The aim was to find the strain along [010] under uniaxial stress at which the transverse strain of TiSi2 (Fddd) reached 0.18 % within 0.02 %. This was determined from MACE-MPA-0 calculations in MACE 0.3.16. The grid of settings comprised -1.5, -0.75, +0.75 and +1.5 % only.

A first calculation was made at +1.5 % and gave −0.17 %. The value obtained so far was too low. Since a crystal that is stretched in one direction usually shrinks across it, the next run used +0.75 %, which gave −0.08 %. A straight line through the last two runs reached the target at about −1.42 %. The nearest available setting was −1.5 %, which gave 0.19 %. This was within the tolerance, and the search ended.

All runs described above are listed in the table below in the order in which they were performed.

```
strain (%)  transverse strain (%)
1.5                         −0.17
0.75                        −0.08
−1.5                         0.19
```